In this exercise we look for the biaxial strain in the (110) plane at which SiC (zinc blende) has a volume per atom of 10.58 Å³, within 0.04 Å³. The calculations are done with PBEsol in Quantum ESPRESSO 7.5. In this exercise the calculations can be carried out only at the settings 0, +1.5, +3 and +4.5 %, so the answer must be chosen from among these values.

At 0 %, the starting point, the result is 10.33 Å³. So far the value is too low. Since stretching a crystal usually gives it more volume, the next setting should lie on the side that corrects this, and we therefore try +1.5 %, which gives 10.60 Å³. This falls within the tolerance, and with it the search ends after two runs in all. By interpolation between the runs, the exact target of 10.58 Å³ corresponds to about +1.39 %.